Can one of 9 crystals of space group I4mm reach a formation energy of -0.7650 eV/atom? A match within 0.1000 eV/atom counts. We test candidates one after another with PBEsol, run in SIESTA 5.4.2. Earlier calculations give the mean nearest-neighbour distance of each candidate. The table lists them.

```
candidate   mean nearest-neighbour distance (Å)
SrCuPbO4                                 2.0728
YScInN3                                  2.2625
SrAgGe3                                  2.7616
HfWO5                                    1.8629
SnP                                      2.6317
W3MoSi7Ge                                2.5966
LuMgScO4                                 1.9305
Cu2Au2SnSb                               2.6715
AlIn6As2P5                               2.6375
```

Among crystals of space group I4mm, a larger mean nearest-neighbour distance mostly goes with a higher formation energy, according to earlier results. The search uses this to pick the next candidate.

First up is SrCuPbO4, with a formation energy of -1.5286 eV/atom.

That is too low. So the next crystal should have a larger mean nearest-neighbour distance. We pick YScInN3, with 2.2625 Å. It gives -1.4622 eV/atom.

The result is below the target. We turn to a crystal with a larger mean nearest-neighbour distance: SnP, at 2.6317 Å. Its result is -0.0638 eV/atom.

To bring the value down, we need a smaller mean nearest-neighbour distance. W3MoSi7Ge has 2.5966 Å and gives -0.4380 eV/atom.

So the search comes up empty. The wanted mean nearest-neighbour distance should sit between 2.2625 Å and 2.5966 Å. That follows from the results so far and from the rule that guided the search. But none of the remaining candidates lies in that range. The closest was W3MoSi7Ge, with -0.4380 eV/atom.